We look for the pressure at which the density of TaVO5 (I4mm) reaches 4.512 g/cm³, within 0.009 g/cm³, and answer this with PET-MAD-S 1.6+D3(BJ) calculations in UPET 0.3.1. We restrict the search to 0, 2, 4 and 6 GPa, since the setup allows runs at these settings only.

We start at 2 GPa and get 4.457 g/cm³. The last run leaves the value too low. It is known that pressure raises the density. Accordingly, the next run takes 4 GPa, giving 4.517 g/cm³. That meets the tolerance, and the search for 4.512 g/cm³ ends here.